At what biaxial strain in the (0001) plane does the mean nearest-neighbour distance of GaIn3Se3S (P3m1) come to 2.5790 Å, within 0.0030 Å? Calculations with PET-MAD-S 1.6+D3(BJ) in UPET provide the answer. Only a fixed set of settings could be run, namely -3, -1.5, 0, +1.5 and +3 %.

I began at 0 %, which gave 2.5705 Å. The last result was too low, and because stretching a crystal usually moves its atoms apart, the following run used +1.5 %. It returned 2.5859 Å. The search ended without a match. The target of 2.5790 Å falls between the results for the neighbouring settings 0 % and +1.5 %, but both lie outside the tolerance. I report +1.5 % as the closest, at 2.5859 Å, and linear interpolation places the target near +0.8 %.